Out of 10 crystals of space group P-6m2, we want the one with an elastic constant C44 of 68 GPa, give or take 4 GPa. Each candidate gets its own SevenNet-0 run in SevenNet. Earlier calculations gave the mean nearest-neighbour distance for every candidate. The table lists them.

| candidate | mean nearest-neighbour distance (Å) |
|---|---|
| Zn2PBr | 2.540 |
| FeCo9 | 2.451 |
| ZrHf4Al3 | 3.041 |
| YCo4Ni | 2.510 |
| TaNb3N4 | 2.215 |
| Sc4CdPb | 3.010 |
| VMnZnAl9 | 2.618 |
| ZrMo3N4 | 2.174 |
| Co4NiGe | 2.329 |
| ZrHf3N4 | 2.272 |

For crystals of space group P-6m2, a larger mean nearest-neighbour distance mostly goes with a lower elastic constant C44. That is what earlier results show. So it guides our choice.

We start with ZrHf3N4. Its elastic constant C44 comes out at 102 GPa. Too high. So next we want a larger mean nearest-neighbour distance. That's YCo4Ni, at 2.510 Å. It gives 55 GPa. Draw a straight line through the last two results. Target at a mean nearest-neighbour distance of about 2.444 Å. So we take FeCo9, whose mean nearest-neighbour distance is 2.451 Å. That gives 69 GPa. Good. This is the crystal we wanted.